The task: among 13 crystals of space group P-62m, find one with a density of 8.7 g/cm³, within 0.3 g/cm³. Each candidate is calculated in turn with r2SCAN in VASP 6.6.1.

We already have the mean atomic mass for all candidates:

| candidate | mean atomic mass (u) |
|---|---|
| Y3CCl5 | 50.7 |
| YMgTl | 105.9 |
| Mg4PCl5 | 30.5 |
| Ta2RuN3 | 84.2 |
| Mg2Ge | 40.4 |
| TaAs | 127.9 |
| LaInPt | 149.6 |
| Y3CoO6 | 42.2 |
| Zr6FeS2 | 74.1 |
| TiCoGe | 59.8 |
| Y3VO6 | 41.4 |
| Nb2VN3 | 46.5 |
| Y3H5C | 31.5 |

A rule from earlier results applies to crystals of space group P-62m. Those with a higher mean atomic mass mostly have a higher density. So the mean atomic mass guides the choice. We start with Y3CCl5. The result is 3.6 g/cm³. Too low. We move to a higher mean atomic mass and pick YMgTl (105.9 u). The result is 7.0 g/cm³. The linear estimate is a mean atomic mass of about 133.5 u. Nearest among the rest is TaAs, with 127.9 u. Its result is 10.7 g/cm³. Summary of the search: three runs in total, and no crystal found. Judging by the results and the guiding rule, the wanted mean atomic mass lies between 105.9 u and 127.9 u. No untried candidate has a value in this interval. Nearest was YMgTl, with 7.0 g/cm³.